We look for a crystal among 8 crystals that contain selenium with a minimum direct gap of 1.0 eV. A result within 0.1 eV counts. Each candidate is calculated on its own with HSE03 in VASP. The relaxation of the structures was done beforehand, with PBEsol. The following table lists the mean atomic mass of the candidates, which is already known.

```
candidate,mean atomic mass (u)
MgHg2SeS2 (I-4m2),94.76
Zn3BeSeS3 (P3m1),47.54
Pb7Se3S4 (R-3m),129.68
Pb4SeS3 (R-3m),125.49
As2Se5 (Fdd2),77.81
Zn4Se3S (P3m1),66.31
Mg2SeS (P-4m2),39.91
Cd8Se3S5 (P3m1),81.03
```

I used a trend from earlier results for crystals that contain selenium. In these, a higher mean atomic mass mostly comes with a smaller minimum direct gap.

1. The search begins with Pb7Se3S4. Its minimum direct gap is 0.6 eV.
2. The value is too low, so the next crystal needs a lower mean atomic mass. We try Pb4SeS3 (125.49 u) and get 0.6 eV.
3. The result is below the target. The next candidate should have a lower mean atomic mass. We choose MgHg2SeS2, at 94.76 u. It gives 1.0 eV.

This is within the tolerance. So this crystal is the one, found after three runs.